## Searching over share of Ge replaced by Si for a target lattice parameter c in ZnGeN2 (P2_1/c)

Using r2SCAN in the unnamed code, I searched for the share of Ge replaced by Si that brings the lattice parameter c of ZnGeN2 (P2_1/c) to 5.31 Å, within 0.01 Å. The available settings are 0, 25, 50, 75 and 100 %. No runs are possible between or beyond these values.

I started at 50 %, which gave 5.36 Å. The result lies above the target, but one run says nothing about the direction, so I added a run at 100 %. That gave 5.26 Å. The last two runs put the target at about 75 % on a straight line. At 75 %, the nearest available setting, I got 5.31 Å. Since this lies within the tolerance, no further runs were needed. The search took three runs in total.